Among 10 crystals that contain bismuth, one with a volume per atom of 27.9 Å³, within 0.8 Å³, is to be found. Candidates are calculated one at a time with PET-MAD-S 1.6+D3(BJ) in UPET 0.3.1. Listed below is the mean atomic mass of each candidate, known beforehand.

| candidate | structure | mean atomic mass (u) |
|---|---|---|
| BiSbN2F2 | C2/c | 66.12 |
| Li2BiSbO6 | R3 | 44.06 |
| TaBiF8 | Cmmm | 54.19 |
| Li2YBiS4 | C2/m | 55.00 |
| Bi2S3 | Pnnm | 102.83 |
| BiSbTeS2 | P2/m | 104.49 |
| BiSbTe2Se | Pm | 132.98 |
| Bi2BrClO2 | P4mm | 94.22 |
| K3Bi | Fm-3m | 81.57 |
| Sc2BiN3 | Immm | 56.82 |

Earlier results for crystals that contain bismuth show that those with a higher mean atomic mass mostly have a larger volume per atom. This was used to guide the choice.

1. For Bi2S3, taken first, the volume per atom is 25.7 Å³.
2. The result is too low, so a crystal with a higher mean atomic mass is taken next: BiSbTeS2, with 104.49 u. It gives 27.7 Å³.

With this, a crystal matching the target of 27.9 Å³ is identified. The search ends here.